This workflow searches 12 silicon-doped crystals that contain carbon for a change in volume per atom of 4.3 %, accepting results within 0.2 %. Each candidate is calculated in turn with PET-MAD-S 1.6 in UPET 0.3.1.

The candidates and their distance to the site's neighbours, as found in earlier calculations, are as follows.

| candidate | crystal structure | defect | mean distance to neighbours (Å) |
|---|---|---|---|
| Mo2C | Pbcn | Si-doped, cell of 24 atoms | 2.34 |
| Ti2AlC | P6_3/mmc | Si-doped, cell of 32 atoms | 2.94 |
| Hf3Nb3Al2C4 | P-3m1 | Si-doped, cell of 36 atoms | 2.42 |
| C | diamond | Si-doped, cell of 54 atoms | 1.72 |
| TaC | rock salt | Si-doped, cell of 54 atoms | 2.45 |
| TiMoCN | P3m1 | Si-doped, cell of 32 atoms | 2.38 |
| V2GaC | P6_3/mmc | Si-doped, cell of 32 atoms | 2.78 |
| Ti4AlGeC2 | P-6m2 | Si-doped, cell of 32 atoms | 2.89 |
| HfTa2AlC2 | P-6m2 | Si-doped, cell of 36 atoms | 2.98 |
| Hf2Ti4C3N3 | Cm | Si-doped, cell of 24 atoms | 2.34 |
| TaNbC2 | R-3m | Si-doped, cell of 28 atoms | 2.45 |
| V2AlC | P6_3/mmc | Si-doped, cell of 32 atoms | 2.78 |

Among silicon-doped crystals that contain carbon, a larger distance to the site's neighbours has mostly gone with a smaller change in volume per atom in earlier results. The search uses this to decide which candidate to try.

The first candidate is Si-doped TiMoCN, with a calculated change in volume per atom of 3.2 %. The last result is short of the target, so the search moves to Si-doped Mo2C, which has a smaller distance to the site's neighbours (2.34 Å). It returns 4.3 %. That matches the target within the tolerance, and the search stops.